The strain along [1-100] under uniaxial stress is sought at which the transverse strain of Al2CS (R-3m) comes to -0.21 % (tolerance 0.02 %). Method: SevenNet-l3i5 in SevenNet. Runs can be made at -1, -0.5, +0.5 and +1 % only.

At +0.5 %: -0.10 %. A crystal that is stretched in one direction usually shrinks across it. With the value too high, the search moves to +1 %, which gives -0.21 %. This lies within the tolerance. Done after two runs.